The question for GaAlP2 (P-4m2) is at which pressure its volume per atom reaches 19.54 Å³, within 0.04 Å³. I am answering it with LDA calculations in CP2K. My runs are restricted to 0, 1.5, 3 and 4.5 GPa.

My first calculation was at 0 GPa. The result is 19.87 Å³.

The value so far was too high. Since pressure lowers the volume per atom, I moved to 1.5 GPa, on the side this points to, and obtained 19.55 Å³.

This meets the target within the tolerance, so I concluded the search after two runs.